For Y3TiO6 (P-62m), the share of O replaced by P is varied until the density of states near the Fermi level is 0.37 states/eV per atom within 0.01 states/eV per atom. Each run is a PBEsol calculation in SIESTA. Structures were relaxed beforehand with r2SCAN. Possible settings: 0, 5.56, 8.33 and 16.67 % only.

At 0 % the result is 0.39 states/eV per atom.

Since the first run was at the end of the range and already came out too high, the search can move in one direction only. 5.56 % gives 0.37 states/eV per atom.

Close enough to 0.37 states/eV per atom, and the search stops here.